At what thickness of a film with (100) faces does the surface energy of NbAs2 (C2/m) reach 0.75 J/m², to within 0.03 J/m²? We answer this with calculations using SevenNet-l3i5 in SevenNet. The runs are restricted to 4.1, 8.1, 12.2 and 16.3 Å, and no other settings can be used.

The first calculation is made at 12.2 Å and gives 1.29 J/m². The result is above the target. To find which way to go, we make a second run at 8.1 Å, which gives 1.15 J/m². That moved the value the right way, though not far enough. Going further, to 4.1 Å, gives 0.77 J/m². This is within the tolerance, so the search stops here.